# Finding a crystal with a given band gap among crystals of three elements

This page records a search among 10 crystals of three elements for a band gap of 2.271 eV, with a tolerance of 0.090 eV. Each candidate is calculated in turn with PBEsol in CP2K.

The mean atomic mass of all candidates is already available, as shown in the following table.

| candidate | structure | mean atomic mass (u) |
|---|---|---|
| CsSnI3 | cubic perovskite | 126.46 |
| SnSiO4 | P2_12_12 | 35.13 |
| La2Hg3Pt3 | Amm2 | 183.10 |
| RuWO4 | Cmmm | 58.15 |
| SrCuGe3 | Fmm2 | 73.81 |
| Cd2As2O7 | C2/m | 44.24 |
| HfSn3O8 | Pm | 55.22 |
| RbAgI2 | P-3m1 | 111.78 |
| TiGeO4 | Cmmm | 30.75 |
| SrCN2 | R-3m | 31.91 |

Among crystals of three elements, a higher mean atomic mass has mostly gone with a smaller band gap in earlier results. We use this to choose the next candidate.

We start with La2Hg3Pt3, which gives 0.000 eV. This is below the target, so we move to a crystal with a lower mean atomic mass, namely RuWO4 (58.15 u), which gives 0.000 eV. Too low, then, so we look for a lower mean atomic mass and pick SrCN2 (31.91 u). The result is 3.132 eV. The linear estimate from the last two results is a mean atomic mass of about 39.12 u. The closest remaining candidate is SnSiO4, at 35.13 u, which gives 2.311 eV. The result meets the target of 2.271 eV, so this is the crystal we wanted.